Screening crystals of space group P4mm that contain nitrogen for a given transverse speed of sound

Here is how I searched 11 crystals of space group P4mm that contain nitrogen for a transverse speed of sound of 5.04 km/s, to within 0.09 km/s. Each candidate was calculated separately with PBEsol in the unnamed plane-wave code.

I already had the mean nearest-neighbour distance of every candidate from previous calculations, listed below.

```
candidate  mean nearest-neighbour distance (Å)
Ta2SeSN2                                2.3012
HfTiCN                                  2.1788
Hf2TaWN2                                2.2288
Ti2TaWN2                                2.1461
ZrHf2TiN4                               2.1776
TaWMo2N2                                2.1431
Th2BrN2Cl                               2.6346
ZrTi2NbN4                               2.1033
TiTaNb2N4                               2.1572
Zr2TaWN2                                2.2089
Nb2W2CN                                 2.1531
```

Earlier results for crystals of space group P4mm that contain nitrogen show that those with a larger mean nearest-neighbour distance mostly have a lower transverse speed of sound, so I used that to guide my choice.

I started with Zr2TaWN2, whose transverse speed of sound came out at 2.47 km/s. That was too low. I tried ZrTi2NbN4 next, with a mean nearest-neighbour distance of 2.1033 Å, which is smaller, and found 5.00 km/s. So this one fits, and I did not need to look further.